Calculations with DD-r2SCANH in VASP are used to find out at which pressure the minimum direct gap of AlAgTe2 (I-42d) equals 2.41 eV, to within 0.02 eV. The crystal structures used here were relaxed beforehand with HSE06. Runs are available only at the following settings: 0, 1.5, 3 and 4.5 GPa.

The search starts at 0 GPa, where the result is 2.27 eV. With the first run at the edge of the available settings already too low, the search can only continue in one direction. It proceeds to 3 GPa, where the result is 2.52 eV.

A straight line through the last two runs reaches the target at about 1.7 GPa. The nearest available setting is 1.5 GPa, which gives 2.40 eV. That is close enough to the target of 2.41 eV, and the search stops after three runs.